For Zn2BeS3 (P3m1), I searched for the biaxial strain in the (10-10) plane that brings the volume per atom to 18.194 Å³ ± 0.030 Å³. All runs used PBEsol in VASP 6.6.1. My runs are restricted to a fixed set of settings, namely 0, +1, +2 and +3 %.

I began with a run at 0 %, which gave 17.550 Å³. So far the result is too low. It is known that stretching a crystal usually gives it more volume. On that basis I continued with +1 %, which gave 17.763 Å³. A straight line through the last two runs reaches the target at about +3.0 %. The nearest available setting is +3 %, which gave 18.201 Å³. The result lies within the tolerance of the target, so no further runs are needed.